Among 11 crystals that contain phosphorus, the aim is to find one with an elastic constant C12 of 33 GPa, within 3 GPa, by calculating the elastic constant C12 with WC in GPAW for one candidate after another.

Values of the formation energy for all candidates are available from earlier calculations and appear below.

```
candidate,formation energy (eV/atom)
ScPdP (half-Heusler),-1.0839
ZrCoP (half-Heusler),-1.0700
Al3As2P (P3m1),-0.4977
AlB2AsP2 (I-4m2),-0.1819
Al3AsP2 (P3m1),-0.5495
BP (wurtzite),-0.4359
Al3AsP2 (I-4m2),-0.5506
Na3P (ReO3 type),-0.2111
GaBP2 (P-4m2),-0.1836
Al3P2N (P3m1),-0.5967
CuSnPF (P4/mmm),-0.6531
```

Earlier results for crystals that contain phosphorus show that those with a higher formation energy mostly have a lower elastic constant C12, which guides the choice among these candidates.

1. Calculated first, ScPdP gives 114 GPa.
2. Since the result is too high, the next candidate has a higher formation energy. This is BP, at -0.4359 eV/atom, and it gives 64 GPa.
3. Next, because the value is too high, comes AlB2AsP2, whose formation energy of -0.1819 eV/atom is higher. Its result is 32 GPa.

Since this is within the tolerance of the target value, this crystal is the one that was looked for, found after three runs.